Screening crystals with the spinel structure by volume per atom

Here the question is which of 9 crystals with the spinel structure has a volume per atom of 10.5 Å³, within 0.5 Å³. To answer it, I calculate the volume per atom with PET-MAD-S 1.6 in UPET 0.3.1, one crystal at a time.

The table below gives the mean atomic mass of each candidate, which is known in advance.

| candidate | mean atomic mass (u) |
|---|---|
| MgIn2O4 | 45.4 |
| MgAl2Se4 | 56.3 |
| MgAl2S4 | 29.5 |
| MgAl2O4 | 20.3 |
| In2CuS4 | 60.2 |
| Sc2ZnSe4 | 67.3 |
| Mg2TiO4 | 22.9 |
| Na2MoO4 | 29.4 |
| CdAl2O4 | 32.9 |

Within crystals with the spinel structure, the earlier data show that a higher mean atomic mass usually means a larger volume per atom. This guides which crystal I look at next. First I calculate MgAl2Se4, which gives 22.2 Å³. The result lies above the target. Next I take MgAl2O4, with a lower mean atomic mass of 20.3 u, and obtain 9.4 Å³. From the last two results, a straight line suggests a mean atomic mass near 23.4 u. I take Mg2TiO4, the nearest of those left at 22.9 u, and obtain 10.5 Å³. After three runs, Mg2TiO4 gives 10.5 Å³ and so meets the target.